### Target maximum zone-centre phonon frequency without LO shift for MoTe2 (P6_3/mmc): scan of biaxial strain in the (0001) plane

The maximum zone-centre phonon frequency without LO shift of MoTe2 (P6_3/mmc) is to reach 286.45 cm⁻¹ within 0.50 cm⁻¹. The biaxial strain in the (0001) plane needed is found by calculations with rev-vdW-DF2 in VASP 6.6.1. Of all settings, only -3, -1.5, 0, +1.5 and +3 % can be used for runs.

The first run, at 0 %, gives 284.62 cm⁻¹.
Too low, direction unknown from one run. Second run at +1.5 % gives 282.06 cm⁻¹.
The last two runs, joined by a straight line, put the target near -1.1 %. At -1.5 %, the closest setting available: 286.53 cm⁻¹.
That matches 286.45 cm⁻¹ within tolerance, and the search stops here, after three runs.

The runs described above, in order:

\begin{tabular}{lr}
\hline
strain (\%) & max. phonon at Γ, no LO shift (cm⁻¹) \\
\hline
0 & 284.62 \\
1.5 & 282.06 \\
-1.5 & 286.53 \\
\hline
\end{tabular}